At what strain along [001] under uniaxial stress does SnPb4Te4Se (Imm2) have a volume per atom of 33.95 Å³, within 0.03 Å³? This is determined by calculation, using PBE in VASP. Only the settings -1.2, 0, +1.2 and +2.4 % are available for calculation.

A first calculation at -1.2 % yields 33.73 Å³.

The value so far is too low. Since stretching a crystal usually gives it more volume, the next setting is 0 %, on the side this indicates. It gives 33.94 Å³. This meets the target of 33.95 Å³ within tolerance. The search is complete after two runs.